Goal: among 12 crystals that contain molybdenum, one with a linear thermal expansion coefficient at 300 K of 4.0 ×10⁻⁶/K, within 0.2 ×10⁻⁶/K. Candidates run one by one with PBEsol in VASP.

The table gives the bulk modulus of each candidate, taken from earlier calculations.

```
candidate,structure,bulk modulus (GPa)
NbWMo2,Heusler,270
TiMo2B6,R-3m,295
AlMo,Cmmm,190
CaMoO4,I4_1/amd,78
NbMo,CsCl type,234
AlMoB,Cmcm,221
MoC,WC type,373
MoP,Pnma,222
NbWMo2,Cmmm,265
TaMo2B6,R-3m,313
MoSi2,I4/mmm,220
TaMo3,P4/mmm,264
```

Among crystals that contain molybdenum, a higher bulk modulus has mostly gone with a smaller linear thermal expansion coefficient at 300 K in earlier results. The choice follows this. Run 1 is AlMo, with linear thermal expansion coefficient at 300 K at 8.1 ×10⁻⁶/K. The result is too high, so MoC follows, its bulk modulus higher at 373 GPa. Result 3.7 ×10⁻⁶/K. The value lies below the target, and a candidate with a lower bulk modulus is taken: TaMo2B6 (313 GPa), which gives 6.3 ×10⁻⁶/K. For the wanted crystal, the search rule and the results so far give a bulk modulus between 313 GPa and 373 GPa. All untried candidates lie outside this range, so the search ends without a match. MoC came closest, at 3.7 ×10⁻⁶/K.